This search covers 11 crystals that contain magnesium. The goal is a band gap of 2.218 eV within 0.200 eV, and we calculate candidates one at a time using HISS in the unnamed plane-wave code. We took structures that had already been relaxed with r2SCAN.

The mean atomic mass of each candidate is known beforehand and is shown below.

| candidate | structure | mean atomic mass (u) |
|---|---|---|
| MgCdPb2P4 | I-4 | 84.4 |
| MgNbPt2 | P4/mmm | 126.8 |
| MgTiPt2 | P4/mmm | 115.6 |
| MgS | P4_2/mnm | 28.2 |
| MgZrTiO5 | Cmc2_1 | 30.4 |
| KMg2InS4 | I-42m | 41.3 |
| MgNb2S4 | Pnnm | 48.3 |
| BaMgSi | P4/nmm | 63.2 |
| SrMg3 | Fm-3m | 40.1 |
| MgHg2S3 | Imm2 | 86.9 |
| Mg2InAgS4 | I-42m | 49.9 |

Earlier results for crystals that contain magnesium show that those with a higher mean atomic mass mostly have a smaller band gap, which helps choose where to look next.

The first candidate is MgNb2S4, and its band gap comes out as 1.067 eV. Below the target. MgZrTiO5 has a lower mean atomic mass, 30.4 u, and gives 5.822 eV. A straight line through the last two results puts the target at a mean atomic mass of about 44.0 u. Of the candidates left, KMg2InS4 comes nearest (41.3 u), and it gives 3.916 eV. No candidate left to try has a mean atomic mass between 41.3 u and 48.3 u, which is where the results so far and the search rule place the wanted crystal. The search therefore ends without finding it. For reference, the closest value was 1.067 eV, for MgNb2S4.